**Matching a desired ionisation energy within a set of sheets that contain zirconium**

Which of 13 sheets that contain zirconium has an ionisation energy of 6.60 eV, within 0.05 eV? To find out, we calculate the ionisation energy of one candidate after another with PBE+D3(BJ) in GPAW 26.7.0.

The table below gives the mean nearest-neighbour distance of the candidates, as obtained in earlier calculations.

```
candidate           form  mean nearest-neighbour distance (Å)
ZrTiN2Cl2       2 layers                                2.230
ZrTe5           2 layers                                2.892
ZrMo2O8     single layer                                1.782
Zr2TiSe3S3      2 layers                                2.510
Zr2HfSe6    single layer                                2.677
Zr3Se2S4    single layer                                2.585
Zr2HfS6         2 layers                                2.549
ZrHf3Se4S4      2 layers                                2.588
ZrHfSe2S2   single layer                                2.589
ZrHf3Se3S5      2 layers                                2.575
ZrHf2S6         2 layers                                2.545
ZrHf4Se10   single layer                                2.675
ZrSe2           4 layers                                2.683
```

Earlier results for sheets that contain zirconium show that those with a larger mean nearest-neighbour distance mostly have a lower ionisation energy. This guides the choice of the next candidate.

A first calculation, for Zr2HfS6, yields 6.36 eV. Since the value is too low, the next candidate is Zr2TiSe3S3, with a smaller mean nearest-neighbour distance of 2.510 Å. Its result is 5.55 eV. The step to Zr2TiSe3S3 increased the distance to the target. Clearly the mean nearest-neighbour distance does not account for everything, so we continue. To bring the value up, we go to a smaller mean nearest-neighbour distance. The candidate ZrTiN2Cl2, at 2.230 Å, gives 6.63 eV. This is the crystal that was looked for, so the search ends here.